Tuning the in-plane stress of ZrHfSe3S (P3m1) through the biaxial strain in the (0001) plane

This search targets an in-plane stress of 1.95 GPa (within 0.20 GPa) for ZrHfSe3S (P3m1) by varying the biaxial strain in the (0001) plane. All runs use PBE+D3(BJ) in GPAW. Calculations were feasible at -1.5, -0.75, +0.75 and +1.5 % and at no other setting.

At −0.75 %, the first calculation yields −1.11 GPa.
At this point my result was too low. It is known that more stretching needs more tensile stress, so the next setting I chose was +0.75 %, and it yielded 1.05 GPa.
A linear estimate from the last two points gives about +1.38 %. I therefore run at +1.5 %, the nearest available setting, and get 2.04 GPa.
This matches the target of 1.95 GPa within the tolerance, so I stopped the search after three runs.